Among 12 crystals that contain indium, we looked for one with a minimum optical phonon frequency of 78 cm⁻¹, within 2 cm⁻¹. The minimum optical phonon frequency was calculated with PET-OMAD-S in UPET, candidate by candidate. The bulk modulus of every candidate was already known from earlier calculations. Here they are.

\begin{tabular}{lr}
\hline
candidate & bulk modulus (GPa) \\
\hline
In5P3N2 (Imm2) & 81.2 \\
InB2Sb3 (P3m1) & 58.8 \\
In4CuAg (I422) & 65.7 \\
Al2In4Sb3As3 (Pmm2) & 50.0 \\
GaInBiAs (Pmm2) & 45.4 \\
InCuSn (P4mm) & 56.8 \\
ScIn5N6 (Cm) & 132.4 \\
In2AuSb2 (P-1) & 56.8 \\
GaIn2N3 (I-4m2) & 144.3 \\
Ga4InP5 (Imm2) & 75.2 \\
AlIn4BAs6 (C222) & 64.0 \\
AlIn5Sb4As2 (P3m1) & 46.3 \\
\hline
\end{tabular}

For crystals that contain indium, earlier data linked bulk modulus and minimum optical phonon frequency. A higher bulk modulus mostly came with a higher minimum optical phonon frequency. That guided which candidate we tried. The first candidate was Ga4InP5. Its minimum optical phonon frequency came out as 60 cm⁻¹. That was too low. So a crystal with a higher bulk modulus came next: In5P3N2, with 81.2 GPa. It gave 52 cm⁻¹. The value for In5P3N2 went the wrong way. Bulk modulus did not explain everything. We kept searching. Since the result falls short of the target, the next candidate is chosen with a higher bulk modulus. This is ScIn5N6, with a bulk modulus of 132.4 GPa, and its calculation yields 79 cm⁻¹. That result lay within the tolerance. This was the crystal looked for, found after three runs.